The biaxial strain in the (001) plane is sought at which the minimum direct gap of Sr2HfTiO6 (Amm2) reaches 4.928 eV, within 0.020 eV. This is answered by calculations with GLLB-SC in GPAW. For the structures, an earlier relaxation with r2SCAN was used. Available settings: -1.5, 0, +1.5 and +3 %. No other settings can be run.

The first run is made at 0 %. It gives 5.202 eV.

This is too high. From one run, the direction is not known. So a second run is made at -1.5 %. It gives 5.291 eV.

The direction was wrong. A run on the other side, at +1.5 %, gives 5.081 eV.

A straight line through the last two runs reaches the target at about +3.7 %. The nearest available setting is +3 %. It gives 4.924 eV.

This lies within the tolerance of the target. The search is finished after four runs.